## Selection from crystals that contain mercury by transverse speed of sound

Which of 11 crystals that contain mercury has a transverse speed of sound of 1.39 km/s, within 0.02 km/s, is examined here with PET-OMat-S in UPET 0.3.1, the transverse speed of sound being calculated for one candidate at a time.

The following table gives the mean atomic mass of every candidate, which is known in advance.

| candidate | mean atomic mass (u) |
|---|---|
| ZnCdHgTe3 (Imm2) | 127 |
| Mg2HgTe3 (Imm2) | 105 |
| Hg5Te2S3 (I-4m2) | 135 |
| Na4Li8HgPb3 (Pm-3m) | 61 |
| CdHgS2 (P-4m2) | 94 |
| GaCuHg2S4 (I-4) | 83 |
| NaHgCl2 (P4/mmm) | 74 |
| Hg5TeSe3S (Imm2) | 140 |
| Cd7HgSe8 (P3m1) | 101 |
| Cd2HgTe2S (P3m1) | 119 |
| Cd4HgS5 (R3m) | 81 |

For crystals that contain mercury, it is known from earlier results that the transverse speed of sound is mostly lower where the mean atomic mass is higher. This relation served as a guide in the search. For GaCuHg2S4, the first crystal calculated, the transverse speed of sound comes out as 1.99 km/s. The value is too high, and Hg5TeSe3S, having a higher mean atomic mass of 140 u, is therefore examined. It gives 1.38 km/s. This crystal meets the target within the tolerance and is thus the one being looked for.